The share of Ge replaced by Si is sought at which the density of GeO2 (rutile) comes to 5.593 g/cm³ (tolerance 0.100 g/cm³). Method: rigid-ion Morse in LAMMPS 22 Jul 2025. The calculations can be run at 0, 25, 50, 75 and 100 % and at no other setting.

A first run at 75 % yields 4.573 g/cm³.

Too low, but which way to go is not yet known. At 50 %: 5.125 g/cm³.

The last two runs, joined by a straight line, point to about 29 %. At 25 %, the closest available, the result is 5.657 g/cm³.

This lies within the tolerance. Done after three runs.